Crystals of space group I-4m2 that contain sulfur: looking for a chosen maximum zone-centre phonon frequency without LO shift

Using PET-OMAD-S in UPET, we go through 11 crystals of space group I-4m2 that contain sulfur one by one, looking for a maximum zone-centre phonon frequency without LO shift of 255.6 cm⁻¹ within 4.0 cm⁻¹. For each candidate, the bulk modulus from earlier calculations is as follows.

| candidate | bulk modulus (GPa) |
|---|---|
| Zn3Te2S | 55.5 |
| Cd4HgSeS4 | 58.1 |
| Hg5SeS4 | 55.9 |
| Cd3Te2S | 44.5 |
| Hg5Se2S3 | 53.9 |
| Hg3Te2S | 44.8 |
| MgCd4SeS4 | 57.2 |
| MgHg2SeS2 | 54.5 |
| In2CuAsS2 | 64.4 |
| Zn3TeS2 | 64.7 |
| Cd5Se4S | 52.8 |

Among crystals of space group I-4m2 that contain sulfur, a higher bulk modulus has mostly gone with a higher maximum zone-centre phonon frequency without LO shift in earlier results. We use that to guide the choice.

First up is MgCd4SeS4, with a maximum zone-centre phonon frequency without LO shift of 347.6 cm⁻¹.

The value lies above the target, and Cd3Te2S, whose bulk modulus of 44.5 GPa is lower, is tried next. The result is 234.0 cm⁻¹.

Following a straight line through the two latest results, we aim for a bulk modulus of about 46.9 GPa. That points to Hg3Te2S (44.8 GPa), which gives 205.2 cm⁻¹.

This time the rule of thumb did not hold: Hg3Te2S took us further from the target. So the bulk modulus is not all that matters here. The search goes on. Being too low, the result led to the choice of Cd5Se4S, a crystal with a higher bulk modulus of 52.8 GPa, which yielded 257.4 cm⁻¹.

This is the crystal we were looking for, so the search stops here.